Films with (11-20) faces that contain tellurium: selection by electron affinity

This section searches 14 films with (11-20) faces that contain tellurium for one with an electron affinity of 3.1 eV to within 0.1 eV, calculating the electron affinity of each candidate in turn with PBE in Quantum ESPRESSO.

The band gap of each candidate, known from earlier calculations, is listed below.

| candidate | crystal structure | film | band gap (eV) |
|---|---|---|---|
| TeO3(11-20) | R-3c | 7.6 Å | 0.4 |
| MgZn4Te5(11-20) | R3m | 4.4 Å | 2.4 |
| SnPb2TeS2(11-20) | P3m1 | 4.3 Å | 1.4 |
| Mg2Zn2HgTe5(11-20) | R3m | 9.0 Å | 1.5 |
| CdSnTe3(11-20) | R3m | 4.4 Å | 1.1 |
| Pb5TeS4(11-20) | R-3m | 4.3 Å | 1.7 |
| ZnCd2Te3(11-20) | P3m1 | 9.1 Å | 1.5 |
| Cd4Te3Se(11-20) | R3m | 6.9 Å | 1.4 |
| BeCdHgTe3(11-20) | P3m1 | 4.5 Å | 1.9 |
| HgZnTe2(11-20) | R3m | 4.5 Å | 1.6 |
| Cd2TeSe(11-20) | P3m1 | 9.1 Å | 1.5 |
| InAuTe2(11-20) | R3m | 4.6 Å | 1.5 |
| Bi4Te3(11-20) | R-3m | 8.9 Å | 0.2 |
| NaScTeS(11-20) | R3m | 6.0 Å | 1.0 |

Trend for films with (11-20) faces that contain tellurium from earlier results: larger band gap, mostly smaller electron affinity. The search follows this trend.

Bi4Te3(11-20) is taken first. Result: 4.0 eV. This is too high, so a crystal with a larger band gap is next: TeO3(11-20), with a band gap of 0.4 eV. It gives 8.1 eV. For TeO3(11-20) the value departs from the target despite its band gap. Factors other than band gap play a role, and the search goes on. Since the result exceeds the target, the search turns to MgZn4Te5(11-20), whose band gap is larger, at 2.4 eV. Its result is 3.1 eV. This meets the target within the tolerance, and the search among the crystals ends here.